We want the share of O replaced by Te at which Li2O (antifluorite) has a volume per atom of 11.587 Å³. A tolerance of 0.700 Å³ is allowed. The runs use PBE in GPAW 26.7.0. The setting is limited to a fixed set. It can take 0, 25, 75 and 100 %, and nothing in between.

At 100 %, the first run gives 23.170 Å³. The first run used the setting at one end of the range, and its value came out too high. Only settings on one side remain, so 25 % is next. It gives 12.009 Å³. That is close enough to 11.587 Å³. We stop here.